The task was to find, among 10 crystals that contain mercury, one whose elastic constant C12 was 23.2 GPa within 2.0 GPa. Candidates were calculated one at a time with MACE-MPA-0 in MACE 0.3.16.

The volume per atom of each candidate was known from earlier calculations:

```json
[
  {"candidate": "Ca2HgB2O6", "structure": "R-3m", "volume per atom (Å³)": 12.952},
  {"candidate": "Zn4HgSe2S3", "structure": "R3m", "volume per atom (Å³)": 22.780},
  {"candidate": "MgHg3S4", "structure": "P3m1", "volume per atom (Å³)": 26.091},
  {"candidate": "Hg2SeS", "structure": "R-3m", "volume per atom (Å³)": 23.260},
  {"candidate": "Hg6TeSe2S3", "structure": "P3m1", "volume per atom (Å³)": 30.049},
  {"candidate": "ZrHgCO", "structure": "P3m1", "volume per atom (Å³)": 17.222},
  {"candidate": "HgPbTeS", "structure": "R3m", "volume per atom (Å³)": 36.116},
  {"candidate": "Hg3Te2Se", "structure": "P3m1", "volume per atom (Å³)": 35.099},
  {"candidate": "Hg4Te2SeS", "structure": "P3m1", "volume per atom (Å³)": 33.062},
  {"candidate": "Hg2SbBr", "structure": "P3m1", "volume per atom (Å³)": 32.308}
]
```

In earlier results for crystals that contain mercury, the elastic constant C12 was mostly lower when the volume per atom was larger. The candidates were chosen with this in mind.

The search began with Hg2SeS, at 47.8 GPa. Too high: the next choice was Hg6TeSe2S3, whose volume per atom was larger at 30.049 Å³. The result was 31.0 GPa. A straight line through the last two results put the target at a volume per atom of about 33.201 Å³. Of those left, Hg4Te2SeS came nearest, at 33.062 Å³, and gave 32.9 GPa. Hg4Te2SeS did not follow the rule of thumb, and its result moved away from the target. The volume per atom was clearly not all that mattered, and we kept going. To bring the value down, we picked HgPbTeS, with a larger volume per atom of 36.116 Å³, and obtained 23.7 GPa. That matched the target of 23.2 GPa, so the search stopped after four runs.